A crystal with the wanted band gap among crystals of space group I-4

I looked for a band gap of 3.89 eV, within 0.30 eV, among 15 crystals of space group I-4. Each candidate was calculated in turn, using G0W0@PBE in VASP. The structures were relaxed first, with PBE. These calculations used them as they were.

The mean atomic mass is already known for every candidate. Here it is:

| candidate | mean atomic mass (u) |
|---|---|
| SnCO4 | 32 |
| ZrHfTi2O8 | 41 |
| SiGeS4 | 38 |
| BeSO4 | 18 |
| ZrHfSiGeO8 | 42 |
| VBi2AsO8 | 56 |
| ZrHfGe2O8 | 45 |
| InPS4 | 46 |
| ScPO4 | 23 |
| BPO4 | 18 |
| LiCdPO4 | 31 |
| Zr2SiGeO8 | 34 |
| Ca2WSeO8 | 39 |
| Al2GaInN4 | 37 |
| Be2SiGeAs4 | 52 |

Earlier results for crystals of space group I-4 show that those with a higher mean atomic mass mostly have a smaller band gap. I used that to pick the next candidate.

1. The first candidate was LiCdPO4. Its band gap came out at 5.49 eV.
2. The value was too high, so the next candidate needed a higher mean atomic mass. SiGeS4 has 38 u. Its result was 3.87 eV.

This one fits, so I stopped here.